This search goes through 16 crystals of space group Amm2 to find one with a density of 12.3 g/cm³, within 0.3 g/cm³. The density is calculated with PBE in Quantum ESPRESSO 7.5, one candidate at a time.

The mean atomic mass of each candidate is already known, as listed in the table below.

```
candidate	mean atomic mass (u)
Sr2TiSnO6	44
TiCrH	34
Zr3TiO8	37
Nb6SiC2N3	54
In4SbP3	84
Zr2HfAl3Ni3	69
YScSb4	103
MgCd2PbO4	65
ZrHfRe2Si2	116
CdSn2Pb3Te6	145
KYTi2O6	32
Al3InSb2As2	74
GeSnO3	48
Ga4As3P	67
Zr3Ta3Pb4	165
KTaO3	54
```

For crystals of space group Amm2, earlier results show a common pattern: when the mean atomic mass is higher, the density is mostly higher as well. Let's use that to pick candidates. We begin with In4SbP3. Its calculated density is 4.9 g/cm³. Because the result is too low, we choose Zr3Ta3Pb4, whose mean atomic mass of 165 u is higher. Its result is 12.1 g/cm³. This crystal matches the target, which ends the search after two runs.